The question considered here is which of 13 crystals that contain carbon reaches a band gap of 2.886 eV to within 0.300 eV. Calculations in VASP with HSE06 address it, candidate by candidate. The calculations were performed on crystal structures that had first been relaxed with PBE. Each candidate is listed below together with its mean atomic mass, which is already known.

| candidate | structure | mean atomic mass (u) |
|---|---|---|
| Ca2SiCO6 | R32 | 22 |
| Al4C3 | R-3m | 21 |
| Si3Sn2C5 | P3m1 | 38 |
| SiC | wurtzite | 20 |
| Si2GeC3 | P6_3mc | 27 |
| SiGe7Sn2C10 | C2 | 45 |
| Si3Ge2C5 | P3m1 | 29 |
| Si2Ge2SnC | P3m1 | 55 |
| MgCO3 | Pnma | 17 |
| Rb2PdC2 | P-3m1 | 60 |
| ScInCdC2 | P-4m2 | 59 |
| In2CS | R3m | 68 |
| CO2 | R32 | 15 |

Among crystals that contain carbon, a higher mean atomic mass has generally been found to accompany a smaller band gap in earlier results. The selection of candidates is guided accordingly.

For SiGe7Sn2C10, the first crystal considered, the band gap comes out as 2.195 eV.

Since the result falls short of the target, the next candidate is chosen with a lower mean atomic mass. This is Si3Sn2C5, with a mean atomic mass of 38 u, and its calculation yields 1.845 eV.

The value obtained for Si3Sn2C5 moved in the wrong direction, indicating that the mean atomic mass is not all that governs the result. To raise the result, a candidate with a lower mean atomic mass is selected, namely Si3Ge2C5 (29 u). It yields 2.705 eV.

This crystal is therefore the one that was sought, and the search ends after three runs.